**Matching a required maximum zone-centre phonon frequency without LO shift within a set of crystals that contain aluminium**

The task is to find which of 11 crystals that contain aluminium has a maximum zone-centre phonon frequency without LO shift of 566.1 cm⁻¹, within 10.0 cm⁻¹. The maximum zone-centre phonon frequency without LO shift is calculated with PBEsol in VASP, one candidate at a time.

Earlier calculations give the bulk modulus of every candidate. These values are collected in the following table.

| candidate | bulk modulus (GPa) |
|---|---|
| CsAlO2 (Fd-3m) | 98.40 |
| Al5As3P2 (I-4m2) | 77.95 |
| MgAl2O4 (spinel) | 191.99 |
| LuAlIn2 (P4/mmm) | 69.50 |
| Al4Sb3P (R3m) | 58.72 |
| AlB2Sb3 (Imm2) | 82.08 |
| AlInO3 (R3m) | 196.79 |
| Lu2ScAlO6 (C2/m) | 183.08 |
| AlIn4As2P3 (R3m) | 64.95 |
| Al4P3N (R3m) | 97.65 |
| LiAlS2 (P3m1) | 43.32 |

Earlier results for crystals that contain aluminium show that those with a higher bulk modulus mostly have a higher maximum zone-centre phonon frequency without LO shift. This guides the choice of the next candidate.

The first candidate is LuAlIn2, whose maximum zone-centre phonon frequency without LO shift comes out as 214.1 cm⁻¹. To bring the value up, we move to a higher bulk modulus and take Lu2ScAlO6, at 183.08 GPa. The calculation gives 723.9 cm⁻¹. To bring the value down, we move to a lower bulk modulus and take Al4P3N, at 97.65 GPa. The calculation gives 679.9 cm⁻¹. This is too high, so the next candidate should have a lower bulk modulus: Al5As3P2, with a bulk modulus of 77.95 GPa. It gives 444.5 cm⁻¹. The two latest results, taken on a straight line, point to a bulk modulus of roughly 88.13 GPa. We choose AlB2Sb3, whose bulk modulus of 82.08 GPa is the nearest remaining, and obtain 566.6 cm⁻¹. This crystal satisfies the search, which ends here after five runs.